The target was a lattice parameter a of 3.310 Å, within 0.001 Å, for GaInO3 (P6_3/mmc), to be reached by choosing the share of Ga replaced by Al. The calculations were done with r2SCAN+D3(BJ)-ATM in the unnamed plane-wave code. No runs were possible at settings other than 0, 7.14, 12.5 and 25 %.

A first run was made at 0 %, giving 3.315 Å. Because the first run had already used an extreme setting and its value was too high, the search could only move in one direction. The next run used 12.5 %, which gave 3.307 Å. From the last two runs, a linear estimate placed the target near 7.8 %. The closest setting that could be used was 7.14 %, where the value was 3.310 Å. Since this lay within the tolerance, the search was complete.